Which biaxial strain in the (100) plane gives Si5GeN8 (I-4) the band gap we want?

At which biaxial strain in the (100) plane does the band gap of Si5GeN8 (I-4) reach 4.911 eV, to within 0.010 eV? Calculations with HSE06@PBE in GPAW can answer that. Before these calculations, the crystal structures had been relaxed with PBE. The calculations can only be run at a fixed set of settings: 0, +0.75, +1.5 and +2.25 %.

A first calculation is made at 0 %. It returns 5.064 eV.

With the first run at a limit of the range and its value too high, the remaining candidates all lie on one side. Trying +1.5 % next gives 4.907 eV.

This lands close enough to the target of 4.911 eV, and the search stops there.